For Ti4CN3 (Cmmm), the biaxial strain in the (100) plane is sought at which the density equals 5.47 g/cm³ to within 0.01 g/cm³. The runs use PBEsol in VASP. Calculations can be done at -1, -0.5, 0, +0.5 and +1 % and at no other setting.

A first calculation at 0 % yields 5.39 g/cm³. It is known that stretching a crystal usually lowers its density. With the current value too low, the search continues at -0.5 %, which yields 5.43 g/cm³. A straight line through the two latest results crosses the target near -1.00 %. The closest available setting is -1 %, and it yields 5.47 g/cm³. With this value the target of 5.47 g/cm³ is met, and no further run is needed.